To find the share of Ca replaced by Pb that brings the Grüneisen parameter of CaSe (rock salt) to 1.574 within 0.040, a series of PBEsol calculations was run in VASP. Calculations are, however, available only at 0, 25, 50, 75 and 100 %, so the answer must be drawn from these settings alone.

A first calculation at 100 % produces 2.192. 75 % is taken next, because the first run, made at the outermost setting, returned a value that was too high and so left only one direction open. The value at 75 % is 1.931. On a linear estimate, the target should be met at approximately 41 %. The closest setting on offer is 50 %, and there the result is 1.768. Taking the last two results to lie on a straight line gives an estimate of about 20 %, and the run is made at the nearest available setting, 25 %. It gives 1.562. This agrees with the target of 1.574 to within the tolerance, and the search ends after four runs.